### A search of films with (11-20) faces for a prescribed band gap

For 12 films with (11-20) faces, the band gap is not yet known. The crystal that reaches 4.60 eV, within 0.07 eV, is located by calculating the candidates successively with PBE in CP2K.

The table below gives, for each candidate, the mean nearest-neighbour distance obtained in earlier calculations.

```
candidate        crystal structure                     film  mean nearest-neighbour distance (Å)
Ca2LaSi6(11-20)                  –  12 Å, La at the surface                               2.6065
TaNbC(11-20)                  P3m1                    6.2 Å                               2.1126
TaNbC2(11-20)                P-6m2                    6.1 Å                               2.1063
AlBPN(11-20)                  P3m1                    7.9 Å                               1.7175
CaCd2As2(11-20)              P-3m1                    6.7 Å                               2.7786
RbAsF6(11-20)                  R-3                   11.7 Å                               1.9440
LaCuO2(11-20)                 R-3m                    5.7 Å                               1.9481
Li4PCl(11-20)                 R-3m                    4.2 Å                               2.3295
AgAu(11-20)                   R-3m                    7.3 Å                               2.8447
GaInAsP(11-20)                P3m1                    4.1 Å                               2.4098
CaSiGe(11-20)                  R3m                    3.9 Å                               2.5612
CaSi2(11-20)             CdI2 type                    9.7 Å                               2.6342
```

The selection is guided by a trend found earlier for films with (11-20) faces: those with a larger mean nearest-neighbour distance tend to have a smaller band gap. The first calculation concerns CaSiGe(11-20), and the result is 0.15 eV. The value lies below the target. The search therefore turns to RbAsF6(11-20), whose mean nearest-neighbour distance of 1.9440 Å is smaller, and obtains 4.56 eV. This crystal is the one sought, and the search concludes after two runs.